Calculations with PBE in VASP 6.6.1 were used to find the strain along [001] under uniaxial stress that brings the density of BaTiO3 (P4mm) to 5.89 g/cm³ within 0.01 g/cm³. Calculations are available only at -4.5, -3, -1.5 and 0 %.

The search starts at 0 %, with a result of 5.74 g/cm³. Because stretching a crystal usually lowers its density and the present value is too low, setting -1.5 % was taken next. It gave 5.79 g/cm³. The last two results, connected by a straight line, meet the target at about -4.5 %. At -4.5 %, the closest available setting, the result is 5.88 g/cm³. With this result inside the tolerance, the search is complete. It required three runs.

The complete set of runs, in the order performed, is given in the following table.

| strain (%) | density (g/cm³) |
|---|---|
| 0 | 5.74 |
| -1.5 | 5.79 |
| -4.5 | 5.88 |